We want to find the pressure at which the product of resistivity and mean free path of AlNi (CsCl type) comes to 7.313 ×10⁻¹⁶ Ω m², to within 0.008 ×10⁻¹⁶ Ω m², using PBE calculations in VASP 6.6.1. The setup allows runs at 0, 1.5, 3 and 6 GPa only, and nothing in between.

At 1.5 GPa, the starting point, the result is 7.353 ×10⁻¹⁶ Ω m². That is too high, and one run does not tell us which way to go, so we made a second run at 6 GPa. It gives 7.221 ×10⁻¹⁶ Ω m². Taking a straight line through the last two runs, we expect the target near 2.9 GPa. The run at 3 GPa, the nearest setting available, gives 7.318 ×10⁻¹⁶ Ω m². This result is inside the tolerance, so the search is complete.